Which of 10 crystals that contain caesium has a volume per atom of 14.61 Å³, to within 1.00 Å³? The volume per atom is calculated for one candidate at a time, with PBE in VASP 6.6.1. Each candidate is listed below together with its mean atomic mass, which is known in advance.

```
candidate	mean atomic mass (u)
CsScTeSe (Pmm2)	96.11
Cs3Sb2I9 (P-3m1)	127.45
Cs4NbInBr12 (R-3m)	94.35
Cs2WCl6 (Fm-3m)	73.60
CsCuCl2 (Cmcm)	66.84
CsCaBrCl2 (P4/mmm)	64.76
Cs6I4O (R-3c)	120.10
CsYTi2O6 (P4/mmm)	41.35
Cs2LiSbI6 (Amm2)	115.59
CsNb2InO7 (P4/mmm)	49.59
```

Among crystals that contain caesium, a higher mean atomic mass has mostly gone with a larger volume per atom in earlier results. This helps us decide which candidate to try.

For CsCuCl2, the first candidate, the calculated volume per atom is 28.52 Å³.

Too high. A lower mean atomic mass should help, so CsYTi2O6 is next, with a mean atomic mass of 41.35 u. It gives 12.48 Å³.

A linear estimate from the last two results suggests a mean atomic mass of about 44.73 u. Among those left, CsNb2InO7 is nearest, with 49.59 u. Its result is 15.74 Å³.

Over three runs, no crystal matched. Taking the results and the search rule together, the mean atomic mass of the crystal sought ought to lie between 41.35 u and 49.59 u. No candidate left untried has a value in that range, so the search ends here. The best result was 15.74 Å³, for CsNb2InO7.